## Picking a candidate from crystals of three elements with a given band gap

Out of 8 crystals of three elements, the goal is one with a band gap of 1.62 eV, within 0.07 eV. Candidates are calculated one after another with revPBE+D3(BJ) in Quantum ESPRESSO 7.5. The crystal structures were relaxed beforehand with PBEsol, not with the method used for these values. For each candidate the mean atomic mass is already available:

\begin{tabular}{lr}
\hline
candidate & mean atomic mass (u) \\
\hline
In4AsN3 (P-43m) & 72.03 \\
Ga6AsP5 (P3m1) & 54.01 \\
MgSiN2 (P3m1) & 20.10 \\
Zn4SnS6 (Cc) & 52.05 \\
K10IN3 (P-6m2) & 39.99 \\
Mg4Zn3O7 (R3m) & 28.95 \\
Al6AsP5 (P3m1) & 32.64 \\
In6AsP5 (P3m1) & 76.56 \\
\hline
\end{tabular}

A rule of thumb from earlier work on crystals of three elements: where the mean atomic mass is higher, the band gap is mostly smaller. This guides the choice here.

The calculation for K10IN3, the first candidate, gives 0.00 eV. To bring the value up, the next candidate needs a lower mean atomic mass. That is MgSiN2, with 20.10 u, which gives 1.66 eV. The answer is MgSiN2, with 1.66 eV, found after two runs.